This section seeks, among 13 crystals that contain scandium, one whose band gap is 1.889 eV within 0.200 eV. Each candidate is calculated in turn with r2SCAN in GPAW 26.7.0. From earlier calculations, the formation energy is available for every candidate. These values appear in the table that follows.

| candidate | formation energy (eV/atom) |
|---|---|
| Sc5AlN6 (P2/m) | -2.00 |
| ScAl2InO6 (R3) | -3.00 |
| ScCdS2Cl (P2/m) | -1.38 |
| YScTa2O8 (P2) | -3.50 |
| Sc3InO6 (Pc) | -3.29 |
| CsRb2ScF6 (I4/m) | -3.52 |
| YSc2In2N5 (C2/c) | -1.21 |
| ScCuF4 (R-3m) | -3.06 |
| Sc2AlBiO6 (R3) | -2.97 |
| Na2LiScCl6 (Fm-3m) | -2.13 |
| LuScSiGeO7 (P1) | -3.09 |
| ScPb2BiO6 (Pmm2) | -1.74 |
| Y2ScIn3N6 (C2) | -0.96 |

The choice of the next candidate draws on earlier results for crystals that contain scandium: there, a higher formation energy mostly accompanies a smaller band gap.

1. For YScTa2O8, the first candidate, the band gap comes out as 4.679 eV.
2. The result is too high, so the next candidate should have a higher formation energy: Na2LiScCl6, at -2.13 eV/atom, which gives 4.244 eV.
3. Next comes Y2ScIn3N6, chosen for its higher formation energy of -0.96 eV/atom because the last result was too high, and it yields 1.777 eV.

This crystal is therefore the one that was sought.